## The elastic constant C12 of crystals of two elements: selection of a crystal with the wanted value

Among 15 crystals of two elements, one with an elastic constant C12 of 159.45 GPa within 6.00 GPa is searched for. Each candidate is calculated in turn with r2SCAN+SOC using the unnamed code.

The table below lists the volume per atom of every candidate, as obtained in earlier calculations.

| candidate | structure | volume per atom (Å³) |
|---|---|---|
| HfZn2 | cubic Laves | 16.067 |
| SnTe | rock salt | 32.290 |
| Al2Mo | P6/mmm | 14.961 |
| LuIn3 | Cu3Au type | 23.662 |
| NaBi | P4/mmm | 28.693 |
| InSb | rock salt | 28.272 |
| HfW2 | cubic Laves | 18.175 |
| LaIn3 | Cu3Au type | 27.052 |
| TcO3 | ReO3 type | 13.002 |
| ZrZn2 | cubic Laves | 16.490 |
| SnSe | rock salt | 27.176 |
| AlRu | CsCl type | 13.255 |
| TiPd3 | Cu3Au type | 14.751 |
| MoO3 | ReO3 type | 13.604 |
| ZrIr3 | Cu3Au type | 15.470 |

Earlier results for crystals of two elements show that those with a larger volume per atom mostly have a lower elastic constant C12. This is used to guide the choice of candidates. For NaBi, the first candidate, the elastic constant C12 comes out as 22.30 GPa. Since the value is too low, TiPd3 is calculated next for its smaller volume per atom of 14.751 Å³. The result is 155.28 GPa. The crystal sought is thus identified after two runs.